Finding a target band gap among films with (110) faces

Using r2SCAN in the unnamed plane-wave code, I compute the band gap of one candidate after another among 10 films with (110) faces until one is at 2.459 eV to within 0.100 eV.

From earlier calculations I already have the mean nearest-neighbour distance of each candidate:

| candidate | crystal structure | film | mean nearest-neighbour distance (Å) |
|---|---|---|---|
| AlGaInP3(110) | C222_1 | 15.9 Å | 2.378 |
| Zr3AlIn2(110) | P4/mmm | 6.5 Å | 3.026 |
| PaYO4(110) | I4_1/amd | 7.5 Å | 2.186 |
| ScPdSb(110) | half-Heusler | 6.7 Å | 2.676 |
| SiO2(110) | C222_1 | 13.0 Å | 1.580 |
| GeO2(110) | rutile | 15.6 Å | 1.851 |
| Ba2Sn3O8(110) | C2/m | 11.4 Å | 2.117 |
| Li2GaAu(110) | F-43m | 8.7 Å | 2.596 |
| LiF(110) | rock salt | 4.3 Å | 1.939 |
| Ag2O3(110) | Fdd2 | 16.2 Å | 1.983 |

Previous results for films with (110) faces link a larger mean nearest-neighbour distance with a smaller band gap in most cases, and I choose the next candidate with that in mind. I started with LiF(110) and got 6.529 eV. Too high. I moved to ScPdSb(110), whose mean nearest-neighbour distance is larger (2.676 Å), and got 0.000 eV. The linear estimate from the last two results is a mean nearest-neighbour distance of about 2.398 Å. The closest remaining candidate is AlGaInP3(110), at 2.378 Å, which gives 0.911 eV. Too low. I moved to Ba2Sn3O8(110), whose mean nearest-neighbour distance is smaller (2.117 Å), and got 2.557 eV. This is within tolerance, so the search ends here after four runs.